**Finding the pressure at which MoSiC2 (P-4m2) reaches a target volume per atom**

Which pressure gives MoSiC2 (P-4m2) a volume per atom of 11.36 Å³? We accept results within 0.02 Å³. The calculations use VASP 6.6.1 with r2SCAN. Only a fixed set of settings can be used. These are 0, 2.5, 5 and 7.5 GPa.

At 2.5 GPa, the first run gives 11.62 Å³.

The last run gives a value that is too high. The next setting follows from the fact that pressure lowers the volume per atom. It is 7.5 GPa, and it gives 11.37 Å³. It is within the tolerance. So two runs were enough to reach the target.